Among 11 sulfur-doped crystals, one with a change in volume per atom of 2.83 %, within 0.20 %, is sought. Calculations use MACE-MPA-0 in MACE, for one candidate at a time. For each candidate, the distance to the site's neighbours is known from earlier work. The table collects these results.

```
candidate	crystal structure	defect	mean distance to neighbours (Å)
B3PN2	P3m1	S-doped, cell of 24 atoms	1.8949
AlGa3P2N2	P3m1	S-doped, cell of 32 atoms	2.4022
TiTa2C3	P-3m1	S-doped, cell of 24 atoms	2.3935
MgSnAsP	I2_12_12_1	S-doped, cell of 32 atoms	2.6063
LiTaO3	R3c	S-doped, cell of 40 atoms	2.3516
AlGa2N3	I-4m2	S-doped, cell of 30 atoms	2.2860
Ga4Sb3As	R3m	S-doped, cell of 32 atoms	2.5812
Ti8CN3	Cmmm	S-doped, cell of 24 atoms	2.2675
Hf5C2N3	R-3m	S-doped, cell of 30 atoms	2.4758
SiO2	P1	S-doped, cell of 60 atoms	2.1173
Ta2NbN3	P-6	S-doped, cell of 36 atoms	2.4034
```

Earlier work on sulfur-doped crystals shows a trend. A larger distance to the site's neighbours mostly comes with a smaller change in volume per atom. The next candidate is chosen with this in mind.

We start with S-doped LiTaO3. The calculated change in volume per atom is 3.59 %.

The result is too high. We turn to a larger distance to the site's neighbours and choose S-doped Ta2NbN3 (2.4034 Å). It yields 2.80 %.

This crystal meets the target of 2.83 %. No more candidates need testing.